Bi2SO2 (Pnnm): dependence of the lattice parameter b on pressure

The aim is to find the pressure at which the lattice parameter b of Bi2SO2 (Pnnm) equals 11.5728 Å to within 0.0300 Å. Calculations were performed with PBEsol in the unnamed code. The computed settings are restricted to 0, 4, 8, 12 and 16 GPa.

A first run was made at 0 GPa. It gives 11.9068 Å.

The value obtained so far is too high, and pressure usually shortens the lattice parameters. The search therefore moved to 4 GPa, where the result is 11.7119 Å.

The last two results, connected by a straight line, meet the target at about 6.9 GPa. At 8 GPa, the closest available setting, the result is 11.5540 Å.

This meets the target within the tolerance, so the search terminates.